The aim is to find the biaxial strain in the (0001) plane at which the band gap of GeSiC2 (P-6m2) reaches 1.40 eV, within 0.01 eV, using PBE+D3(BJ) calculations in VASP. We can run the calculations at -0.75, 0, +0.75 and +1.5 %, and at no other settings.

At 0 %, the first result is 1.34 eV. Next comes +0.75 %, because the value is too low and one run alone does not tell which way to go. This gives 1.28 eV. A straight line through the last two runs reaches the target at about -0.75 %. The nearest available setting is -0.75 %, which gives 1.40 eV. That is close enough to 1.40 eV, and the search stops after three runs.

Below, the runs described in this report are given in the order in which they were performed.

```
strain (%)  band gap (eV)
0                    1.34
0.75                 1.28
-0.75                1.40
```